## A target maximum zone-centre phonon frequency without LO shift among crystals that contain magnesium

For 11 crystals that contain magnesium, HSE06 calculations in the unnamed plane-wave code determine the maximum zone-centre phonon frequency without LO shift one crystal at a time until one matches 172.9 cm⁻¹ within 10.0 cm⁻¹. Each candidate already has a mean nearest-neighbour distance from earlier calculations. The table collects these values.

```
candidate        structure  mean nearest-neighbour distance (Å)
MgSn2As2              R-3m                                2.774
MgSn2P2               R-3m                                2.681
MgPb2S3              P-3m1                                2.819
MgSn2Bi2              R-3m                                3.049
MgSn2Sb2              R-3m                                2.960
Mg2Si         antifluorite                                2.744
Y3MgN                Pm-3m                                2.642
MgCu2SiSe2S2          Fmm2                                2.267
MgO2                  Pa-3                                1.667
MgScCu2            Heusler                                2.777
Mg2GaAgTe4           I-42m                                2.699
```

This trend holds for crystals that contain magnesium in earlier results: as the mean nearest-neighbour distance gets larger, the maximum zone-centre phonon frequency without LO shift mostly gets lower. It guides which candidate comes next.

We start with MgPb2S3, whose maximum zone-centre phonon frequency without LO shift comes out as 287.1 cm⁻¹. The result exceeds the target. We pick MgSn2Bi2, with a larger mean nearest-neighbour distance of 3.049 Å, and obtain 157.2 cm⁻¹. From a straight line through the last two points, the target lies at a mean nearest-neighbour distance near 3.021 Å. The nearest remaining crystal, MgSn2Sb2 at 2.960 Å, returns 175.1 cm⁻¹. With this result inside the tolerance, the search is complete.